We search 13 films with (010) faces that contain germanium for a density of states near the Fermi level of 0.57 states/eV per atom within 0.02 states/eV per atom, calculating each candidate separately with PBE in the unnamed code.

The following table lists the mean nearest-neighbour distance for each candidate, taken from earlier calculations.

| candidate | crystal structure | film | mean nearest-neighbour distance (Å) |
|---|---|---|---|
| Si3Ge3Sn2C2(010) | Cm | 7.5 Å | 2.0929 |
| Ni2Pd2PtSi2Ge(010) | – | 12 Å, Pt at the surface | 2.3707 |
| Pt2SiGe(010) | Pmc2_1 | 18.2 Å | 2.4293 |
| Pt2W10Si15Ge3(010) | – | 12 Å, Pt at the surface | 2.5737 |
| NiPtGe2(010) | – | 11 Å, Ge at the surface | 2.4484 |
| ZrWSi2Ge2(010) | Amm2 | 4.8 Å | 2.5727 |
| TiNiGe2(010) | Pmn2_1 | 11.8 Å | 2.4884 |
| Ni2SiGe(010) | P2_1/m | 6.8 Å | 2.2837 |
| Si5GeC2(010) | Cm | 10.6 Å | 1.9081 |
| Si3Ge4SnPbC(010) | Cm | 7.8 Å | 2.2734 |
| Pd2SiGe(010) | Pmc2_1 | 12.5 Å | 2.4621 |
| Ti3CoPd2Ge3(010) | Amm2 | 22.9 Å | 2.5038 |
| WMoSi3Ge(010) | Amm2 | 4.6 Å | 2.5477 |

Among films with (010) faces that contain germanium, a larger mean nearest-neighbour distance mostly goes with a higher density of states near the Fermi level, according to earlier results. The search uses this to pick candidates.

We start with Ni2SiGe(010), whose density of states near the Fermi level comes out as 0.45 states/eV per atom.

Too low, so we choose Pt2SiGe(010), whose mean nearest-neighbour distance is larger at 2.4293 Å. Its result is 0.39 states/eV per atom.

Contrary to the rule of thumb, Pt2SiGe(010) moves the result away from the target, so the mean nearest-neighbour distance does not tell the whole story. Since the value is too low, we move to a larger mean nearest-neighbour distance and calculate ZrWSi2Ge2(010) (2.5727 Å), which yields 0.68 states/eV per atom.

A linear estimate through the last two results gives a mean nearest-neighbour distance of about 2.5183 Å for the target. Ti3CoPd2Ge3(010), at 2.5038 Å, comes closest among those left and yields 0.77 states/eV per atom.

The rule of thumb fails for Ti3CoPd2Ge3(010), whose result moves away from the target. Other factors besides the mean nearest-neighbour distance matter. Since the value is too high, we move to a smaller mean nearest-neighbour distance and calculate NiPtGe2(010) (2.4484 Å), which yields 0.38 states/eV per atom.

From a straight line through the last two points, the target lies at a mean nearest-neighbour distance near 2.4754 Å. The nearest remaining crystal, TiNiGe2(010) at 2.4884 Å, returns 0.58 states/eV per atom.

This crystal reaches the target of 0.57 states/eV per atom within the tolerance, and the search stops.